Here's the question: at which pressure does the lattice parameter c of HfSi2N4 (Cc) reach 5.6666 Å, to within 0.0020 Å? We answer it with PBEsol calculations in VASP 6.6.1. Our options for the calculation are 0, 2, 4 and 6 GPa. Any answer has to be one of these.

We start at 0 GPa and get 5.6810 Å. Here is the reasoning. The value is too high, and pressure usually shortens the lattice parameters. Following that, we pick 2 GPa and get 5.6671 Å. That is within the tolerance, so we stop.